Using HSE06@PBE in GPAW, I searched for the biaxial strain in its plane at which Sb2Te2O (single layer) has a minimum direct gap of 1.54 eV, within 0.01 eV. Before these runs, all structures were relaxed with PBE. Runs were only possible at -1.5, -0.75, 0, +0.75 and +1.5 %, so the answer is limited to those points.

A first run at 0 % yields 1.61 eV.

Since the value is too high and a single point gives no direction, I tried +0.75 % next, which gives 1.68 eV.

From a linear estimate through the last two runs, the target should be near -0.75 %. The closest available setting, -0.75 %, gives 1.54 eV.

That is within tolerance of the target, so the search stops here.

Below is each run mentioned above, listed in the order it was made.

```
strain (%)  minimum direct gap (eV)
0                              1.61
0.75                           1.68
-0.75                          1.54
```